## KLaS2 (R-3m): setting the c-axis lattice thermal conductivity at 300 K by changing the pressure

The target is a c-axis lattice thermal conductivity at 300 K of 2.82 W/(m K) for KLaS2 (R-3m), with a tolerance of 0.10 W/(m K). The pressure is varied, and each setting is calculated with PBEsol in VASP. Only the values 0, 1.5, 3 and 4.5 GPa can be sampled in the calculations.

The starting point is 0 GPa. It gives 1.88 W/(m K).

Run one used the outermost setting, and the value came out too low. The remaining settings are all on one side. The search moved to 1.5 GPa. This run gave 2.76 W/(m K).

This meets the target of 2.82 W/(m K) within the tolerance. The search ends.